**Adjusting pressure to bring W3Mo5N8 (P-6m2) to a target density**

I want the pressure at which W3Mo5N8 (P-6m2) has a density of 12.13 g/cm³, to within 0.03 g/cm³. The runs are PBEsol calculations in VASP. My calculations are restricted to 0, 5, 10 and 20 GPa, so the answer has to come from those runs.

At 0 GPa the first run gives 11.98 g/cm³.

The last result is too low, and pressure raises the density. I therefore chose 10 GPa as the next setting. Result: 12.28 g/cm³.

From a straight line through the last two runs the target should lie at about 5.0 GPa. At 5 GPa, the closest I can use, I get 12.13 g/cm³.

That is inside the tolerance, and I need no further runs.

For reference, here are all the runs, in the order I ran them.

```
pressure (GPa)  density (g/cm³)
0                         11.98
10                        12.28
5                         12.13
```